Finding the biaxial strain in the (001) plane that gives Zn2TeSe (P-4m2) a target Poisson's ratio

Target: a Poisson's ratio of 0.332 for Zn2TeSe (P-4m2), within 0.001. The biaxial strain in the (001) plane is varied in PBEsol runs with Quantum ESPRESSO. We can run at -3.6, -2.4, -1.2 and 0 % only.

Starting at 0 % gives 0.304.

The opening run took the outermost setting and fell short of the target. This leaves a single direction open. Moving to −2.4 % gives 0.322.

Drawing a straight line through the last two results puts the target near −3.7 %. The closest available setting is −3.6 %, which gives 0.332.

With this result inside the tolerance, the search is complete.